At what biaxial strain in the (001) plane does the density of Sr2RuO4 (I4/mmm) come to 5.84 g/cm³, to within 0.01 g/cm³? I looked for it with MACE-MPA-0, run in MACE. I can only run it at -1.6, -0.8, 0, +0.8 and +1.6 %.

At -0.8 %, the first result is 5.79 g/cm³. Right now the value is too low. Since stretching a crystal usually lowers its density, I moved to -1.6 %. The value there is 5.84 g/cm³. This one is within the tolerance. The search is finished.